Crystals that contain sulfur screened for a given Fermi velocity

This search looked among 11 crystals that contain sulfur for one with a Fermi velocity of 6.49 ×10⁵ m/s, within 0.20 ×10⁵ m/s, calculating one candidate after another with PBEsol in FLEUR. Relaxation of the structures had been done with r2SCAN, ahead of the calculations listed here.

The mean atomic mass of each candidate was already known and is listed below.

```json
[
  {"candidate": "HgSnTeS", "structure": "P4/mmm", "mean atomic mass (u)": 119.74},
  {"candidate": "Hg2SeS", "structure": "R-3m", "mean atomic mass (u)": 128.05},
  {"candidate": "NiS", "structure": "NiAs type", "mean atomic mass (u)": 45.38},
  {"candidate": "Hg2TeS", "structure": "P4/mmm", "mean atomic mass (u)": 140.21},
  {"candidate": "Sc2GeS", "structure": "R-3m", "mean atomic mass (u)": 48.65},
  {"candidate": "Pt2SeS", "structure": "P4/mmm", "mean atomic mass (u)": 125.30},
  {"candidate": "CuS", "structure": "P4_2/mmc", "mean atomic mass (u)": 47.80},
  {"candidate": "PtS", "structure": "wurtzite", "mean atomic mass (u)": 113.57},
  {"candidate": "SnSF2", "structure": "P4/mmm", "mean atomic mass (u)": 47.19},
  {"candidate": "ZrS", "structure": "rock salt", "mean atomic mass (u)": 61.64},
  {"candidate": "VS", "structure": "WC type", "mean atomic mass (u)": 41.50}
]
```

Earlier results for crystals that contain sulfur showed that those with a higher mean atomic mass mostly had a higher Fermi velocity. This guided the choice of candidates.

The search began with VS, which gave 3.46 ×10⁵ m/s. Too low, so the search moved to a higher mean atomic mass, choosing PtS at 113.57 u. It gave 4.25 ×10⁵ m/s. This was too low, so a crystal with a higher mean atomic mass came next: Hg2TeS, whose mean atomic mass was 140.21 u. It gave 6.55 ×10⁵ m/s. Its result matched 6.49 ×10⁵ m/s within the tolerance, which made it the crystal looked for.